This section describes a search among 12 films that contain boron for a band gap of 1.455 eV (tolerance 0.050 eV). Candidates were calculated sequentially with PBE in VASP. The table below gives the mean nearest-neighbour distance of each candidate, taken from earlier calculations.

| candidate | crystal structure | film | mean nearest-neighbour distance (Å) |
|---|---|---|---|
| OsB2(100) | Pmmn | 7.2 Å | 1.9012 |
| B6As2PN3(10-10) | P31m | 13.4 Å | 1.6690 |
| GaBP2(100) | P-4m2 | 8.8 Å | 2.1126 |
| Pt2B(10-10) | P6_3/mmc | 5.1 Å | 2.0694 |
| AlBPN(11-20) | P3m1 | 4.8 Å | 1.6887 |
| B3SbP2(11-20) | P3m1 | 6.8 Å | 1.9772 |
| BN(110) | zinc blende | 3.8 Å | 1.4881 |
| FeB(001) | Pnma | 6.0 Å | 1.8969 |
| LuNi2B2C(100) | I4/mmm | 6.9 Å | 1.8272 |
| Ca3BN3(110) | P4/mmm | 12.6 Å | 1.8980 |
| Al2GaB3P3N3(10-10) | P31m | 14.3 Å | 1.7422 |
| B2PN(11-20) | P3m1 | 7.2 Å | 1.6297 |

For films that contain boron, earlier calculations indicate that the band gap is mostly smaller where the mean nearest-neighbour distance is larger. This relation informed the order in which candidates were examined.

The first calculation, for Al2GaB3P3N3(10-10), yields a band gap of 1.319 eV. Being below the target, this result points to a smaller mean nearest-neighbour distance. AlBPN(11-20), with 1.6887 Å, was therefore calculated next and gives 1.444 eV. This is the crystal sought, identified after two runs.